**Which strain along [001] under uniaxial stress gives CoNiPd2O4 (P2/m) the wanted mean nearest-neighbour distance**

The question is at which strain along [001] under uniaxial stress the mean nearest-neighbour distance of CoNiPd2O4 (P2/m) reaches 1.8997 Å, within 0.0009 Å. I answered it with PBEsol calculations in VASP. Settings other than -4.5, -3, -1.5 and 0 % cannot be run.

At 0 %, the first run gives 1.9132 Å.

The value so far is too high. Since stretching a crystal usually moves its atoms apart, the next run was -1.5 %, which gave 1.9076 Å.

A straight line through the last two runs reaches the target at about -3.6 %. The nearest available setting is -3 %, which gives 1.9024 Å.

The last step went the right way but not far enough, so the next run is at -4.5 %, further on. It gives 1.8981 Å.

No setting reaches the target of 1.8997 Å within the tolerance. The target lies between the results for -4.5 % and -3 %, which are neighbouring settings, but neither result is close enough. The closest is -4.5 %, at 1.8981 Å. A straight line between the two results reaches 1.8997 Å at about -3.9 %.